The aim is to find which of 9 films with (111) faces has an ionisation energy of 2.98 eV, within 0.20 eV. The ionisation energy is calculated for one candidate at a time with r2SCAN in GPAW.

Earlier calculations give the following values of band gap for the candidates.

| candidate | crystal structure | film | band gap (eV) |
|---|---|---|---|
| Rb2SnBr6(111) | Fm-3m | 18.4 Å | 1.83 |
| Ca3Cl2F4(111) | – | 9 Å, Cl at the surface | 6.10 |
| Mg3P2(111) | Pn-3m | 6.9 Å | 1.84 |
| Mg2Si(111) | antifluorite | 11.0 Å | 0.82 |
| SrF2(111) | fluorite | 16.6 Å | 7.24 |
| Ca2Si(111) | antifluorite | 12.4 Å | 0.93 |
| Cs2SnBr6(111) | Fm-3m | 18.7 Å | 1.95 |
| Cs2TeI6(111) | Fm-3m | 6.7 Å | 1.96 |
| C(111) | diamond | 12.4 Å, H-capped | 3.09 |

The choice was guided by a trend found in earlier results for films with (111) faces: where the band gap is larger, the ionisation energy is mostly higher as well.

Starting with Cs2SnBr6(111), the calculated value is 6.55 eV.

The value exceeds the target. The next candidate therefore has a smaller band gap: Ca2Si(111), at 0.93 eV, which gives 2.90 eV.

As the result lies within the tolerance, the search ended with this crystal.